Which biaxial strain in the (0001) plane gives PbI2 (CdI2 type) a minimum optical phonon frequency of 62.6 cm⁻¹, within 0.5 cm⁻¹? We find out by calculation with rev-vdW-DF2 in VASP. Only the settings -3, -1.5, 0, +1.5 and +3 % are open to us.

First run: at 0 %, the result is 60.0 cm⁻¹. Too low so far. We cannot yet tell which way to move. The second run, at +3 %, yields 54.7 cm⁻¹. A linear estimate from the last two runs points to about −1.5 %. The closest setting we can use is −1.5 %. The result there is 62.9 cm⁻¹. This falls within the tolerance. No further runs are needed.